**Locating a wanted formation energy among crystals that contain titanium**

One candidate at a time, calculations with PBEsol in VASP determine the formation energy until one of 11 crystals that contain titanium gives −2.7852 eV/atom within 0.1000 eV/atom. For every candidate, the mean atomic mass is already known and appears in the table.

| candidate | mean atomic mass (u) |
|---|---|
| Ti2CuW3 (C2) | 118.47 |
| Ti3S4 (P6_3/m) | 38.83 |
| Ti3WO8 (P2/m) | 37.95 |
| TiMo7 (P2/m) | 89.94 |
| Hf2TiVO8 (P-1) | 48.65 |
| TiNi (P4/mmm) | 53.28 |
| Ti3W2MoSi3 (I4mm) | 76.83 |
| Ti2GaSeS2 (C2) | 51.42 |
| Ti2CuRh (P4mm) | 65.55 |
| MgTiB2O6 (R-3) | 18.98 |
| CaTi2S4 (C2/m) | 37.72 |

Among crystals that contain titanium, a higher mean atomic mass mostly goes with a higher formation energy, according to earlier results. The search uses this to choose candidates.

The search starts with CaTi2S4, whose formation energy comes out at −1.6462 eV/atom.

That is too high, so the next candidate has a lower mean atomic mass: MgTiB2O6, with a mean atomic mass of 18.98 u. It gives −2.7784 eV/atom.

The search ends here, after two runs, with this crystal as the answer.